Let's search 10 crystals of space group Pm that contain selenium for one whose mean nearest-neighbour distance comes to 2.3894 Å, within 0.0100 Å, calculating one candidate at a time with PET-OMAD-S in UPET 0.3.1. What we have to start with is the mean atomic mass of each one:

```
candidate	mean atomic mass (u)
Mg4Te2SeS	58
Zn2Cd2TeSe3	90
MgSnPb4Se2S4	105
Hg4SeS3	122
Zn6Cd2TeSeS6	64
Cd4SeS3	78
Zn4SeS3	55
ZnBeCd2Se4	77
TaNbSe3	102
Ge6Te2Se3S	80
```

So for crystals of space group Pm that contain selenium, earlier results say the mean atomic mass and the mean nearest-neighbour distance mostly rise together. A higher mean atomic mass tends to mean a larger mean nearest-neighbour distance, and we pick on that basis. First up is Zn4SeS3, at 2.3316 Å. The result lies below the target. The next candidate therefore has a higher mean atomic mass, namely Zn6Cd2TeSeS6 at 64 u, and gives 2.3725 Å. Below the target. Next is Cd4SeS3, whose mean atomic mass is higher at 78 u, giving 2.5360 Å. The value is too high. A crystal with a lower mean atomic mass is taken next, ZnBeCd2Se4 (77 u), and gives 2.3860 Å. So this is the crystal we were looking for.